### Which crystal fits? A target effective electron mass among crystals that contain cadmium

There are 9 crystals that contain cadmium to choose from. We look for one with an effective electron mass of 0.39 mₑ, within 0.01 mₑ. The effective electron mass is calculated with PW91 in SIESTA, one candidate at a time. Structure relaxation was done separately, with PBEsol. We start from known values. The table shows the minimum direct gap of each candidate, taken from earlier calculations.

```
candidate,structure,minimum direct gap (eV)
Ga2CdTe4,I-4,1.2
Mg4CdO5,I4/mmm,2.9
Cd4HgTe5,R3m,0.4
Mg4CdS5,I-4m2,2.8
MgCdSnO3,P3m1,0.7
Na3Li3CdBr8,C2/m,3.6
Mg2Cd2Te3Se,C2,1.6
MgZnCd2S4,P3m1,1.7
MgCd3Sn2O8,Pm,1.0
```

Earlier data on crystals that contain cadmium help here. In these, the effective electron mass is mostly larger where the minimum direct gap is larger. This tells us which candidate to try. The first candidate is Cd4HgTe5. Its effective electron mass comes out as 0.04 mₑ. The result is below the target. The next candidate should have a larger minimum direct gap. We take Na3Li3CdBr8, whose minimum direct gap is 3.6 eV. It gives 0.40 mₑ. The value agrees with 0.39 mₑ within the tolerance. So this crystal is the one we wanted.